Among 13 crystals that contain zirconium, a crystal with a maximum zone-centre phonon frequency without LO shift of 1282 cm⁻¹, within 10 cm⁻¹, is sought. The candidates are calculated individually with PET-OMAD-S in UPET. The table below gives the known mean atomic mass for every candidate.

```
candidate    structure  mean atomic mass (u)
MgZrH6            R-3m                  15.2
Zr2Nb3C2N3          Cm                  52.7
ZrTaSiGe          Pmm2                  93.2
ZrWN            P4/nmm                  96.4
Zr2TiN3         I4/mmm                  45.4
Zr2HfNbN4         Cmmm                  63.7
ZrHfO4          I4_1/a                  55.6
ZrTeO4F2          Pmmm                  40.1
Sc2ZrS2N2        P-6m2                  39.0
ZrTi2NbSi8        Amm2                  42.0
Zr6CN3              R3                  60.1
ZrTi3Si2Ge2         Pm                  54.5
ZrHfW2Mo2         Imm2                 138.2
```

For crystals that contain zirconium, previous results indicate that the maximum zone-centre phonon frequency without LO shift is mostly lower where the mean atomic mass is higher. The choice of candidates is guided accordingly.

1. For the first candidate, Zr6CN3, the maximum zone-centre phonon frequency without LO shift comes out as 596 cm⁻¹.
2. The result is too low, so a crystal with a lower mean atomic mass is taken next: MgZrH6, with a mean atomic mass of 15.2 u. It gives 1284 cm⁻¹.

This candidate satisfies the target within the tolerance, which completes the search after two runs.